### Screening crystals that contain nitrogen by minimum direct gap

This search goes through 12 crystals that contain nitrogen to find one with a minimum direct gap of 0.824 eV, within 0.080 eV. Candidates are calculated one by one with optB88-vdW, using VASP 6.6.1. Each candidate's volume per atom is known from earlier calculations. The values are:

<table>
<tr><th>candidate</th><th>structure</th><th>volume per atom (Å³)</th></tr>
<tr><td>GaN</td><td>wurtzite</td><td>11.7</td></tr>
<tr><td>Y2AlN3</td><td>P6_3mc</td><td>15.7</td></tr>
<tr><td>YScInN3</td><td>P3m1</td><td>13.0</td></tr>
<tr><td>ScGaN2</td><td>R-3m</td><td>10.6</td></tr>
<tr><td>AlBN2</td><td>P-4m2</td><td>8.2</td></tr>
<tr><td>AlBN2</td><td>P-6m2</td><td>11.4</td></tr>
<tr><td>YScGaN3</td><td>P3m1</td><td>11.9</td></tr>
<tr><td>YN</td><td>rock salt</td><td>14.7</td></tr>
<tr><td>Al2InN3</td><td>I-4m2</td><td>12.2</td></tr>
<tr><td>ScInN2</td><td>R-3m</td><td>12.2</td></tr>
<tr><td>InBN2</td><td>R3m</td><td>10.7</td></tr>
<tr><td>Sr2ZnN2</td><td>I4/mmm</td><td>19.1</td></tr>
</table>

For crystals that contain nitrogen, earlier results give a useful rule: when the volume per atom is larger, the minimum direct gap is mostly smaller. The choice below follows this rule. The first candidate is ScInN2. Its minimum direct gap comes out as 2.362 eV. This is too high, so the next candidate should have a larger volume per atom. We take Sr2ZnN2, whose volume per atom is 19.1 Å³. It gives 0.769 eV. This matches the target of 0.824 eV within the tolerance, so this crystal is the one we are looking for.